Which of 12 crystals that contain magnesium has a formation energy of -2.20 eV/atom, within 0.08 eV/atom? We calculate the formation energy for one candidate at a time, with SevenNet-l3i5 in SevenNet. The table below shows the volume per atom for each candidate, taken from earlier calculations.

| candidate | structure | volume per atom (Å³) |
|---|---|---|
| Mg3ZnSe4 | P4/mmm | 20.6 |
| Mg3Bi2 | P-3m1 | 28.9 |
| BaMgSeO | Pm | 24.2 |
| Mg4SiGeSn2N8 | P1 | 12.9 |
| Mg3ZnF8 | Imm2 | 11.5 |
| Mg2ZnCdSe4 | C2/m | 21.3 |
| MgNi | CsCl type | 14.0 |
| MgSnBi2 | R3m | 39.8 |
| Na2Mg2SiSe | Pmm2 | 27.1 |
| Mg3CdO4 | Pm-3m | 11.0 |
| Mg2ZnCdO4 | Pm | 13.4 |
| MgGa2O4 | I4/mmm | 11.0 |

Earlier data on crystals that contain magnesium show a trend. Those with a larger volume per atom mostly also have a higher formation energy. We let this trend guide the search. First we calculate Na2Mg2SiSe. We get -0.32 eV/atom. We need a lower value, so we move to a smaller volume per atom. Mg3CdO4 has 11.0 Å³ and gives -2.15 eV/atom. This is within the tolerance of the target, and the search stops after two runs.